The volume per atom is to be calculated with PBE in CP2K, one crystal at a time, until one of 16 crystals of space group Cm is found with a value of 12.90 Å³, within 0.80 Å³. For every candidate, the mean atomic mass is known in advance:

```
candidate     mean atomic mass (u)
Cd5PbTeSe2S3                 95.91
YGaN2                        46.66
Si3GeC                       33.78
Hf5P2CN2                     99.44
Si3Ge5C2                     47.14
TaNb3As4P4                   73.60
Y2HfGeO7                     49.18
Ba3SrPb4                    166.05
MgCd2Te2Se                   97.22
TaInBiSbO8                   62.88
Hf3SnTeSe2S5                 91.67
CoNi2RuSi8                   41.84
Sc2GaN3                      33.61
Ta5NbC2N4                    89.81
HfW2SnN4O4                   65.41
Si2Ge2PbC                    70.11
```

A guide for the search comes from earlier results for crystals of space group Cm. Within this group, a higher mean atomic mass mostly goes with a larger volume per atom.

Starting with TaNb3As4P4, the calculated volume per atom is 17.36 Å³.

The result lies above the target, which points to a lower mean atomic mass. The next candidate is TaInBiSbO8, with 62.88 u, and it gives 14.18 Å³.

The value is too high, so the search turns to a lower mean atomic mass: Y2HfGeO7, at 49.18 u, gives 15.41 Å³.

With Y2HfGeO7 the value moved away from the target, contrary to the rule of thumb. The mean atomic mass evidently does not decide everything, and the search goes on. Because the last result exceeds the target, CoNi2RuSi8 is taken next for its lower mean atomic mass of 41.84 u. Its result is 13.67 Å³.

This value satisfies the tolerance, and the search among the crystals stops with this one.